To identify which of 10 crystals of space group Pbam reaches a band gap of 1.237 eV, within 0.100 eV, the candidates are calculated in turn with PBE in GPAW 26.7.0. The formation energy of each candidate is known from earlier calculations and is listed below.

| candidate | formation energy (eV/atom) |
|---|---|
| Nb2O5 | -2.66 |
| Sc2Pt3Si2 | -1.17 |
| Mg3Pd5 | -0.63 |
| Na2MnCl4 | -1.52 |
| In3Pd5 | -0.52 |
| KCO2 | -1.60 |
| HfCd2O4 | -2.02 |
| Ga3Pd5 | -0.64 |
| Pd5Pb3 | -0.20 |
| Ta2O5 | -2.75 |

For crystals of space group Pbam, a higher formation energy has mostly been found together with a smaller band gap. The next candidate is chosen on this basis.

1. KCO2 is calculated first and yields 2.778 eV.
2. Too high a value is obtained, so the search moves to a higher formation energy. For Mg3Pd5, with -0.63 eV/atom, the result is 0.000 eV.
3. With a straight line through the last two results, the target is placed at a formation energy of about -1.06 eV/atom. Of the candidates left, Sc2Pt3Si2 is nearest, at -1.17 eV/atom, and the result is 0.000 eV.
4. Too low a value is obtained, so the search moves to a lower formation energy. For Na2MnCl4, with -1.52 eV/atom, the result is 2.071 eV.

From the results so far and the rule that guided the search, the wanted crystal is expected to have a formation energy between -1.52 eV/atom and -1.17 eV/atom. No untried candidate falls in this range, so the search is ended here. The closest result was obtained for Na2MnCl4, with 2.071 eV.